Finding the strain along [010] under uniaxial stress at which Ni2Pt2Si3Ge (Pm) reaches a target uniaxial stress

This section seeks the strain along [010] under uniaxial stress that brings the uniaxial stress of Ni2Pt2Si3Ge (Pm) to -0.9 GPa, within 0.2 GPa. The calculations are done with PBE in the unnamed code. Only the settings -1.6, -0.8, +0.8 and +1.6 % were available for the runs.

A first run is made at -1.6 % and gives -1.9 GPa. It is known that more stretching needs more tensile stress. With the present value too low, the next run therefore uses -0.8 %, which yields -0.9 GPa. The tolerance is satisfied at this point, which concludes the search.